For Li2S (antifluorite), the question is which share of S replaced by Se yields a maximum zone-centre vibration frequency of 480 cm⁻¹ within 2 cm⁻¹. Calculations with PBEsol, carried out in VASP 6.6.1, provide the answer. It should be kept in mind that the calculations were restricted to 0, 25, 50, 75 and 100 %.

Starting at 50 %, the result is 492 cm⁻¹. Being above the target, this result calls for a second run to fix the direction. At 100 %, the value is 461 cm⁻¹.

Fitting a straight line to the last two results gives an estimate of about 69 %. The nearest available choice is 75 %, where the calculation returns 480 cm⁻¹. The value falls within the tolerance, and the search stops here, having used three runs.